### Adjustment of the mean nearest-neighbour distance of SrTiO3 (I4/mcm) through the biaxial strain in the (001) plane

The biaxial strain in the (001) plane at which the mean nearest-neighbour distance of SrTiO3 (I4/mcm) reaches 2.073 Å, within 0.002 Å, is determined from calculations with MACE-MPA-0+D3(BJ) in MACE 0.3.16. Only the settings -3, -2, -1 and 0 % could be sampled in the runs.

At 0 %, a value of 2.100 Å is obtained. The last value was found to be too high. This points to the side of -2 %, because stretching a crystal usually moves its atoms apart, and a value of 2.077 Å was obtained with that setting. The target has not yet been reached in the direction taken, and the search is continued at -3 %, where 2.067 Å is obtained. Between the neighbouring settings -3 % and -2 %, the calculated values enclose the target of 2.073 Å, yet neither is close enough to it. Of the two, -2 % is closer, giving 2.077 Å. The target is estimated by linear interpolation to be reached near -2.4 %.